We calculate the surface energy of InAs (zinc blende) with PET-OMat-S+D3(BJ) in UPET at several values of the thickness of a film with (110) faces until it equals 0.651 J/m² within 0.003 J/m². The calculations can be run at 4.3, 8.6, 12.9 and 17.2 Å and at no other setting.

A first run at 12.9 Å yields 0.657 J/m². This is too high. To find the direction, a second run at 8.6 Å gives 0.650 J/m². This is within the tolerance of the target, so the search ends.